At which strain along [001] under uniaxial stress does the mean nearest-neighbour distance of Th2CeO6 (Immm) reach 2.3985 Å, within 0.0003 Å? I answer this with MACE-MPA-0 calculations in MACE. Runs are available at -1.6, -0.8, 0, +0.8 and +1.6 % and at no other setting.

The first calculation is at +1.6 %. It gives 2.3996 Å. The value so far is too high. Since stretching a crystal usually moves its atoms apart, I know which side to search on, and I try +0.8 % next. It gives 2.3979 Å. The search ends without a match. The target of 2.3985 Å lies between the results for +0.8 % and +1.6 %, which are neighbours, yet both miss the tolerance. I report +0.8 % as the closest, with 2.3979 Å. Interpolating linearly between the two gives about +1.08 %.